The task is to find the biaxial strain in the (111) plane at which Cr4AlCuS8 (F-43m) has a mean nearest-neighbour distance of 2.3218 Å, within 0.0010 Å. The runs use MACE-MPA-0 in MACE. Only the following settings are available: -1, -0.5, 0, +0.5 and +1 %.

At 0 %, the first run gives 2.3171 Å. Because stretching a crystal usually moves its atoms apart and the current value is too low, the next setting to try is +0.5 %. This yields 2.3217 Å. This lies within the tolerance. The search ends.